Among 10 crystals of space group P4/mmm that contain silicon, we look for one with a density of 5.1 g/cm³ within 0.2 g/cm³. PBEsol calculations in VASP 6.6.1 handle one candidate after the other. We already know the mean atomic mass of every candidate, as the following table shows.

\begin{tabular}{lr}
\hline
candidate & mean atomic mass (u) \\
\hline
CaSiH6 & 9.28 \\
LaAl2Ru2Si & 70.52 \\
Si3Br & 41.04 \\
SnSiO4 & 35.13 \\
MgSi & 26.20 \\
TaSi & 104.52 \\
FeSi2 & 37.34 \\
LaMg2Si2 & 48.74 \\
MnSi & 41.51 \\
CoSi2 & 38.37 \\
\hline
\end{tabular}

The search draws on a trend from earlier results: crystals of space group P4/mmm that contain silicon with a higher mean atomic mass mostly have a higher density.

The search begins with CaSiH6, which gives 2.2 g/cm³. To raise the value, the next candidate is CoSi2, with a higher mean atomic mass of 38.37 u. It gives 5.2 g/cm³. This crystal reaches the target of 5.1 g/cm³ within the tolerance, and the search stops.